Which of 14 films with (001) faces that contain oxygen has a surface energy of 1.97 J/m², within 0.04 J/m²? Candidates are calculated one at a time with rigid-ion Morse in LAMMPS 22 Jul 2025.

The table below lists the mean nearest-neighbour distance of each candidate, taken from earlier calculations.

| candidate | crystal structure | film | mean nearest-neighbour distance (Å) |
|---|---|---|---|
| GeSnO4(001) | P2/c | 7.6 Å | 1.8580 |
| LiFeO2(001) | I4_1/amd | 4.1 Å | 2.0028 |
| ZnSnO3(001) | C2/m | 5.8 Å | 1.9545 |
| MgGeO3(001) | Pnma | 7.4 Å | 1.8699 |
| TiGeO4(001) | P2_1/c | 9.8 Å | 1.8517 |
| SnO2(001) | Pa-3 | 5.1 Å | 1.9663 |
| CaSnO3(001) | Pnma | 11.2 Å | 2.0838 |
| Al4GeO8(001) | C2/m | 22.8 Å | 1.7527 |
| CoO(001) | rock salt | 12.5 Å | 2.1178 |
| TiO2(001) | I4_1/amd | 4.9 Å | 1.9199 |
| Mg3Zn2O5(001) | Immm | 15.0 Å | 2.0670 |
| SrSnO3(001) | Pnma | 8.6 Å | 2.0979 |
| MgO(001) | rock salt | 8.3 Å | 2.1149 |
| MgSn2O5(001) | Cmcm | 5.1 Å | 1.9380 |

For films with (001) faces that contain oxygen, earlier results indicate that the surface energy is mostly lower when the mean nearest-neighbour distance is larger. This rule guided the next choice.

Starting with LiFeO2(001), the calculated surface energy is 2.18 J/m². Since the value is too high, the next candidate should have a larger mean nearest-neighbour distance. Mg3Zn2O5(001) (2.0670 Å) is chosen and gives 1.99 J/m². This is the crystal being searched for, and the search ends after two runs.